Which of 12 films with (11-20) faces has a surface energy of 2.4 J/m², within 0.1 J/m²? To answer this, the surface energy was calculated one candidate at a time using PBE in Quantum ESPRESSO 7.5.

The following table summarises the mean nearest-neighbour distance of each candidate as known from earlier calculations.

| candidate | crystal structure | film | mean nearest-neighbour distance (Å) |
|---|---|---|---|
| AlIn4As2P3(11-20) | R3m | 8.4 Å | 2.5177 |
| MgZnCdO3(11-20) | P3m1 | 4.7 Å | 1.9452 |
| NiPdTeSe(11-20) | P3m1 | 4.0 Å | 2.4343 |
| Nb3VN4(11-20) | P-6m2 | 4.4 Å | 2.0582 |
| Zr2CS(11-20) | P6_3/mmc | 8.6 Å | 2.3351 |
| LiAlO2(11-20) | R-3m | 12.7 Å | 1.9168 |
| TaMoCN(11-20) | P3m1 | 5.9 Å | 2.0734 |
| ZnHg4Se5(11-20) | R3m | 8.7 Å | 2.5749 |
| Hf3N2(11-20) | R-3m | 11.3 Å | 2.1888 |
| MgZnSeS(11-20) | P3m1 | 6.1 Å | 2.3671 |
| CoRh(11-20) | R-3m | 4.0 Å | 2.4391 |
| Zn2SeS(11-20) | P3m1 | 7.9 Å | 2.3348 |

Since earlier results for films with (11-20) faces show that a larger mean nearest-neighbour distance generally comes with a lower surface energy, this was used as a guide in the search. Starting with AlIn4As2P3(11-20), the surface energy comes out as 0.5 J/m². As this is too low, a crystal with a smaller mean nearest-neighbour distance was needed, so Nb3VN4(11-20) (mean nearest-neighbour distance of 2.0582 Å) came next and gave 2.8 J/m². According to a straight line through the last two results, a mean nearest-neighbour distance of about 2.1381 Å should meet the target. The closest of the remaining crystals is Hf3N2(11-20), with 2.1888 Å, which gives 2.4 J/m². This value is sufficiently close to the target, so this crystal is the one the search was aiming for.